**Reaching a target lattice parameter c for TiB2 (P6/mmm) by adjusting the pressure**

We want the lattice parameter c of TiB2 (P6/mmm) to equal 3.169 Å, within 0.002 Å. The setting we vary is the pressure. Each run is a PET-OMAD-S calculation in UPET 0.3.1. Keep in mind that only a few settings are available. They are 0, 2.5, 5 and 7.5 GPa.

The first run is at 0 GPa. It gives 3.184 Å. The current value is too high. Here the physics helps, since pressure usually shortens the lattice parameters. The next setting is therefore 2.5 GPa. It gives 3.170 Å. The result at 2.5 GPa is 3.170 Å. That lies within the tolerance. The search ends here.